The search seeks, among 9 crystals of space group Pmmn, one with a formation energy of -0.742 eV/atom to within 0.100 eV/atom, calculating each candidate in turn with r2SCAN+D3(BJ) in VASP. The table lists the mean nearest-neighbour distance of each candidate as obtained in earlier calculations.

```
candidate,mean nearest-neighbour distance (Å)
ReMoS4,2.38
CuTe,2.58
CuSe,2.40
CuS,2.25
WMoS4,2.40
TiClO,2.14
TiBrO,2.20
VClO,2.10
LaTe2,3.28
```

Among crystals of space group Pmmn, a larger mean nearest-neighbour distance has mostly gone with a higher formation energy in earlier results. The choice of candidates follows this rule. Starting with TiBrO, the result is -2.464 eV/atom. Too low, so the search turns to a larger mean nearest-neighbour distance, choosing CuSe (2.40 Å), which gives -0.066 eV/atom. A straight line through the last two results puts the target at a mean nearest-neighbour distance of about 2.34 Å. Of those left, ReMoS4 comes nearest (2.38 Å) and gives -0.737 eV/atom. This crystal is therefore the one sought, and the search ends.